Using PBE in SIESTA, I look for the biaxial strain in the (0001) plane at which the Fermi velocity of TiMoN2 (P-6m2) equals 1.956 ×10⁵ m/s, within 0.008 ×10⁵ m/s. Before these calculations, I relaxed the crystal structures with a different method, PBEsol. You can choose among -1, 0, +1 and +2 %, since these are the settings at which runs can be done.

I start at +1 % and get 2.029 ×10⁵ m/s. The value is above the target. With a single run I cannot tell the direction, so I try +2 % next and get 1.956 ×10⁵ m/s. That is close enough to 1.956 ×10⁵ m/s, and the search ends.